Finding the pressure that gives Al2Cu (antifluorite) the minimum optical phonon frequency we want

For Al2Cu (antifluorite), we look for the pressure that brings the minimum optical phonon frequency to 268.44 cm⁻¹, within 5.00 cm⁻¹. Each run uses PET-OMat-S in UPET. The runs are limited to 0, 5, 10 and 20 GPa, and nothing in between.

Our first try is at 20 GPa, and it comes out at 327.45 cm⁻¹. Starting at an end of the range, we get a value that is too high. That leaves one direction to search in. 10 GPa comes next and gives 299.38 cm⁻¹.

We take a linear estimate through the last two runs: about −1.0 GPa. The nearest available setting, 0 GPa, gives 255.79 cm⁻¹. If we draw a straight line through the last two points, it reaches the target near 2.9 GPa. We run the closest available setting, 5 GPa, and get 280.98 cm⁻¹. Here the search runs out of settings. 268.44 cm⁻¹ sits between what 0 GPa and 5 GPa give, and those two are neighbours, but each falls outside the tolerance. The best we have is 5 GPa at 280.98 cm⁻¹. A straight line between their results crosses 268.44 cm⁻¹ near 2.5 GPa.